### Search among crystals that contain molybdenum for a given density

Which of 12 crystals that contain molybdenum has a density of 4.372 g/cm³, within 0.200 g/cm³? The density is calculated with SCAN in VASP, one candidate at a time.

The candidates are listed with their known mean atomic masses:

| candidate | structure | mean atomic mass (u) |
|---|---|---|
| Mo3Si | Pm-3n | 79.0 |
| LaMoGe3 | P6_3/mmc | 90.5 |
| Mo2B | I4/mcm | 67.6 |
| BaMoO3 | cubic perovskite | 56.3 |
| VMoC2 | R-3m | 42.7 |
| Ta2WMoSi8 | Cmm2 | 72.2 |
| CsFeMo2O8 | P-3m1 | 42.4 |
| Hf2WMoSi8 | Cmm2 | 71.8 |
| La2WMoN6 | Pmm2 | 64.2 |
| CaMoO4 | I4_1/a | 33.3 |
| Zr3Mo2N5 | R-3m | 53.6 |
| MoS2 | rutile | 53.4 |

Among crystals that contain molybdenum, earlier results indicate that a higher mean atomic mass mostly goes with a higher density. The choice of candidates was guided by this. Starting with BaMoO3, a density of 7.068 g/cm³ is obtained. To bring the value down, CaMoO4 is calculated (mean atomic mass 33.3 u, lower): 4.308 g/cm³. With this result the search ends, since this crystal is the one being looked for.